Among 11 films with (11-20) faces that contain selenium, find one with an electron affinity of 4.35 eV (tolerance 0.04 eV). Calculations: PBE in Quantum ESPRESSO, one candidate per run.

The band gap of every candidate is already known from previous calculations:

```
candidate           crystal structure   film  band gap (eV)
CdHgTeSe(11-20)                   R3m  9.1 Å          0.946
Cd4Te3Se(11-20)                   R3m  9.2 Å          1.308
Zn3Se2S(11-20)                   P3m1  4.0 Å          2.537
Li3LaSeC(11-20)                  P3m1  8.1 Å          1.129
MgZn3SeS3(11-20)                  R3m  5.9 Å          2.555
ZnCd2SeS2(11-20)                 P3m1  8.3 Å          1.675
Sn2Pb3Se3S2(11-20)               R-3m  8.6 Å          1.040
Zn2SeS(11-20)                     R3m  7.9 Å          2.114
Pb5SeS4(11-20)                   R-3m  8.6 Å          1.349
ZnHgTeSe(11-20)                   R3m  8.8 Å          1.044
InCuSeS(11-20)                    R3m  8.0 Å          0.374
```

For films with (11-20) faces that contain selenium, previous calculations show band gap and electron affinity mostly moving in opposite directions: a larger band gap, a smaller electron affinity. The choice follows from that.

I started with Cd4Te3Se(11-20). Its electron affinity comes out as 4.09 eV. As the value fell short of the target, ZnHgTeSe(11-20), whose band gap is smaller at 1.044 eV, was calculated next and gave 4.26 eV. A straight line through the last two results puts the target at a band gap of about 0.904 eV. Closest among those left is CdHgTeSe(11-20) (0.946 eV), which gives 4.37 eV. This crystal fits, so the search stops.